**Search among crystals that contain phosphorus for a wanted longitudinal speed of sound**

The question was which of 12 crystals that contain phosphorus would give a longitudinal speed of sound of 4.99 km/s, with a tolerance of 0.05 km/s. Candidates were calculated one after the other with PET-OMAD-S in UPET.

The table below gives the mean atomic mass of every candidate, which was known beforehand.

<table>
<tr><th>candidate</th><th>mean atomic mass (u)</th></tr>
<tr><td>AlGaIn8As4P6 (P1)</td><td>75.04</td></tr>
<tr><td>Ca4P2O (I4/mmm)</td><td>34.04</td></tr>
<tr><td>Ga3SbAsP (P3m1)</td><td>72.80</td></tr>
<tr><td>ZnPbAsP (I2_12_12_1)</td><td>94.62</td></tr>
<tr><td>Ga2In4Sb3P3 (P3m1)</td><td>88.08</td></tr>
<tr><td>Ga4As3P (P-43m)</td><td>66.83</td></tr>
<tr><td>SrCaPd4P4 (Cmmm)</td><td>67.73</td></tr>
<tr><td>InP (P4_2/mnm)</td><td>72.90</td></tr>
<tr><td>AlGa2SbP2 (I-4m2)</td><td>58.36</td></tr>
<tr><td>La2PSe (P4/mmm)</td><td>96.94</td></tr>
<tr><td>KMgP (P4/nmm)</td><td>31.46</td></tr>
<tr><td>Al3GaIn8P12 (P1)</td><td>60.04</td></tr>
</table>

For crystals that contain phosphorus, earlier results had shown that the mean atomic mass and the longitudinal speed of sound mostly moved in opposite directions, with a higher mean atomic mass giving a lower longitudinal speed of sound. We relied on this when choosing.

The calculation for the first candidate, Ca4P2O, gave 6.82 km/s. Because the last result was too high, AlGaIn8As4P6, with a higher mean atomic mass of 75.04 u, was calculated next and gave 4.54 km/s. A linear estimate from the last two results placed the target near a mean atomic mass of 66.95 u. The closest remaining candidate was Ga4As3P (66.83 u), which gave 4.85 km/s. The last two results, joined by a straight line, suggested a mean atomic mass of about 63.12 u. The next run was therefore for Al3GaIn8P12, at 60.04 u, and gave 5.20 km/s. At this point the search was ended. The results gathered over four runs and the rule behind the search indicated a mean atomic mass between 60.04 u and 66.83 u for the wanted crystal, but no candidate that had not yet been tried lay there. The closest value recorded was 4.85 km/s, found for Ga4As3P.